For Ta3Al5 (Pmmm), the density depends on the biaxial strain in the (010) plane. The aim is to find the setting that gives 8.50 g/cm³ within a tolerance of 0.01 g/cm³, and PBE calculations in Quantum ESPRESSO are used for this. Only a limited set of settings is available for the calculations, namely -1.2, 0, +1.2 and +2.4 %.

A first run is made at 0 %, and a value of 8.59 g/cm³ is obtained.

It is known that stretching a crystal usually lowers its density. With the current value too high, the setting is therefore moved to +2.4 %, and 8.40 g/cm³ is obtained.

From a linear estimate based on the last two results, the target should be reached near +1.1 %. The run is therefore made at +1.2 %, the closest setting available, and 8.50 g/cm³ is obtained.

The target of 8.50 g/cm³ is thus met within the tolerance, and the search is complete after three runs.